Using PET-OMAD-S in UPET 0.3.1, we calculate the volume per atom of Y3NbO7 (Cmcm) at several settings of the biaxial strain in the (001) plane, looking for the one that gives 13.23 Å³ within 0.02 Å³. Runs are available at 0, +0.8, +1.6 and +2.4 % and at no other settings.

Our starting point is +1.6 %, which gives 13.08 Å³.

Our current value is too low. Because stretching a crystal usually gives it more volume, the next run uses +2.4 %, and the result is 13.23 Å³.

This is within the tolerance of the target, so the search ends here after two runs.